At what strain along [1-100] under uniaxial stress does MgSiO3 (R3c) reach a volume per atom of 8.35 Å³, to within 0.01 Å³? I run PBEsol calculations in the unnamed code to answer that. The available runs cover -2.4, -1.6, -0.8 and 0 %, with nothing in between.

Starting at 0 %, I get a value of 8.42 Å³.
So far the value comes out too high. I choose -1.6 % next because stretching a crystal usually gives it more volume, and it gives 8.35 Å³.
That result is close enough to 8.35 Å³, and the search ends after two runs.